I have 9 crystals that contain barium to choose from, and I want one with a band gap of 2.7 eV within 0.1 eV. I compute the band gap for one candidate at a time, with B3PW91 in PySCF. The crystal structures used here had already been relaxed with PBEsol before I ran these calculations. The candidates are listed below with their known values of mean atomic mass.

```
candidate,structure,mean atomic mass (u)
BaCl2,fluorite,69
CsBaI3,cubic perovskite,130
Ba2TeSe,P4/mmm,120
BaAgBi,P6_3/mmc,151
Ba2SbI,P3m1,131
BaTe,rock salt,132
BaTiO3,P4mm,47
BaO,NiAs type,77
Ba2SeS,P4/mmm,96
```

Earlier results for crystals that contain barium indicate that the band gap tends to be smaller when the mean atomic mass is higher, so I chose candidates with this in mind. First I calculated BaAgBi, and the band gap is 0.0 eV. The value is below the target. I therefore chose Ba2SeS, with its lower mean atomic mass of 96 u, and got 3.3 eV. The value is above the target. I therefore chose Ba2TeSe, with its higher mean atomic mass of 120 u, and got 2.7 eV. I therefore ended the search here, since this is the crystal I set out to find.